# Biaxial strain in the (111) plane needed for a given minimum direct gap of Si (diamond)

For Si (diamond), the biaxial strain in the (111) plane is adjusted until the minimum direct gap comes to 2.404 eV, within 0.010 eV. The minimum direct gap is calculated with WC in Elk 10.4.9. The structures used here come from an earlier relaxation with PBE. Runs are available only at 0, +0.5, +1 and +1.5 %.

Run one is at 0 % and gives 2.534 eV. The starting setting was the most extreme one available. Its value exceeded the target. Settings on the far side do not exist, so the search moved the other way. With +1 %, the value is 2.400 eV. The search finished after two runs. The last result is within the tolerance. The runs, interpolated, reach exactly 2.404 eV at about +0.970 %.